Here's a search for the pressure at which ZrPtSe4 (P2/m) has a change in volume per atom of -2.9 % (tolerance 0.2 %). All runs are rev-vdW-DF2, done in VASP. Keep in mind that runs are only possible at 0.5, 1, 1.5 and 2 GPa, so the answer has to be one of those settings.

The first setting tried is 0.5 GPa, which gives -1.5 %.

That first value was too high, and because it came from the setting at the edge of the range, there's just one direction left to try. 1 GPa came next and gave -2.8 %.

Good enough, as it's inside the tolerance, and the search ends there.